### Finding the biaxial strain in the (100) plane that gives SiGe5N8 (Pm) a chosen minimum direct gap

The aim is to find the biaxial strain in the (100) plane at which SiGe5N8 (Pm) has a minimum direct gap of 2.912 eV, to within 0.020 eV. Each trial setting is calculated with r2SCAN using the unnamed code. The structures were not relaxed with the method used for these calculations. They come from an earlier relaxation with PBEsol. Runs are available at -2, -1, 0, +1 and +2 % and at no other settings.

At 0 %, the starting point, the calculation yields 3.006 eV. This is too high. With a single run we cannot tell which direction to move, so a second run is made at −1 %. It gives 3.085 eV. At +1 %, the available setting closest to the linear estimate of +1.2 % from the last two runs, the result is 2.902 eV. This is within the tolerance, so the search is complete.